Here the search is over 13 crystals of space group F-43m that contain oxygen for a mean nearest-neighbour distance of 2.09 Å, allowing 0.02 Å. The calculations are done one at a time with AM05 in SIESTA 5.4.2.

The mean atomic mass is already known for every candidate, as listed below.

```json
[
  {"candidate": "ZnAl4CdO8", "mean atomic mass (u)": 30},
  {"candidate": "HfSiO4", "mean atomic mass (u)": 45},
  {"candidate": "CsLiCrO4", "mean atomic mass (u)": 37},
  {"candidate": "RbIO4", "mean atomic mass (u)": 46},
  {"candidate": "MgZnIn4O8", "mean atomic mass (u)": 48},
  {"candidate": "Cu8SeSO2", "mean atomic mass (u)": 54},
  {"candidate": "SrMgHfTiO6", "mean atomic mass (u)": 43},
  {"candidate": "CsLiWO4", "mean atomic mass (u)": 55},
  {"candidate": "Hg4TeO7", "mean atomic mass (u)": 87},
  {"candidate": "CsLiMoO4", "mean atomic mass (u)": 43},
  {"candidate": "NaLiTi4O8", "mean atomic mass (u)": 25},
  {"candidate": "SiCO4", "mean atomic mass (u)": 17},
  {"candidate": "TiSiO4", "mean atomic mass (u)": 23}
]
```

For crystals of space group F-43m that contain oxygen, earlier results show that those with a higher mean atomic mass mostly have a larger mean nearest-neighbour distance. That helps decide which candidate to try next. The first candidate, CsLiMoO4, gives 2.03 Å. Since the result is too low, I moved to a crystal with a higher mean atomic mass, namely MgZnIn4O8 (48 u), which gives 2.09 Å. So this is the one, and the search ends after two runs.